A target density among crystals that contain lutetium

Which of 15 crystals that contain lutetium has a density of 7.98 g/cm³, within 0.10 g/cm³? The density is calculated with SevenNet-0 in SevenNet, one candidate at a time. The candidates and their known mean atomic masses are as follows.

\begin{tabular}{lrr}
\hline
candidate & structure & mean atomic mass (u) \\
\hline
Lu3PbS4 & Pm-3m & 107.5 \\
Ca2LuTaO6 & P4/mmm & 53.2 \\
LuYMgO4 & I4mm & 50.3 \\
LuAlO3 & R3c & 50.0 \\
LuScO3 & I4/mcm & 53.6 \\
LuAu & CsCl type & 186.0 \\
Lu2GaInO6 & P-6m2 & 63.0 \\
LuAgO2 & R-3m & 78.7 \\
LuNi4As2 & P4\_2/mnm & 79.9 \\
LuAl2GaO6 & R3 & 39.5 \\
LuNi5 & P6/mmm & 78.1 \\
LaLuO3 & I4/mcm & 72.4 \\
LuAl2BiO6 & R3 & 53.4 \\
CeLuSn6 & P4/mmm & 128.4 \\
LuAsS4 & I4\_1/amd & 63.0 \\
\hline
\end{tabular}

Earlier results for crystals that contain lutetium show that those with a higher mean atomic mass mostly have a higher density. This guides the choice of the next candidate.

LuAgO2 is calculated first. The result is 8.26 g/cm³. Since the value is too high, LaLuO3 is chosen next for its lower mean atomic mass, 72.4 u. It gives 8.21 g/cm³. The result is above the target. A crystal with a lower mean atomic mass is next, Lu2GaInO6 at 63.0 u, and it gives 7.98 g/cm³. That matches the target of 7.98 g/cm³, so this is the crystal sought. The search stops here.